**Screening of crystals that contain aluminium for a prescribed band gap**

From 10 crystals that contain aluminium, a crystal with a band gap of 3.304 eV, within 0.100 eV, is to be found. Candidates are calculated singly with revPBE in GPAW 26.7.0. Structures relaxed beforehand with PBEsol were used. The following table gives the mean atomic mass of each candidate, known in advance.

| candidate | mean atomic mass (u) |
|---|---|
| Al6Sb2AsP3 (Pm) | 47.77 |
| AlGa5P6 (Cm) | 46.79 |
| La3Al2BiO9 (P4/mmm) | 54.91 |
| AlGa6InAs2P6 (P1) | 55.99 |
| ScAlO3 (R3c) | 23.99 |
| Al4GaIn3O12 (R3) | 35.70 |
| AlInBN3 (Cm) | 32.44 |
| Al2BiAs (P-4m2) | 84.47 |
| ScAl2InO6 (Cm) | 30.97 |
| YAlGa2N4 (Pm) | 38.92 |

Among crystals that contain aluminium, a higher mean atomic mass has mostly been found together with a smaller band gap in earlier calculations, and the search is guided accordingly.

The first candidate is Al6Sb2AsP3, with a band gap of 0.753 eV. This is too low, so a crystal with a lower mean atomic mass is taken next: ScAl2InO6, with 30.97 u. It gives 3.566 eV. The linear estimate based on the last two results is a mean atomic mass of 32.53 u. AlInBN3, with 32.44 u, is the closest candidate left, and 1.794 eV is obtained. No crystal meeting the target of 3.304 eV was found. The results and the search rule place the required mean atomic mass in the interval from 30.97 u to 32.44 u, and this interval is not reached by any candidate not yet computed. The result closest to it was that of ScAl2InO6, with 3.566 eV.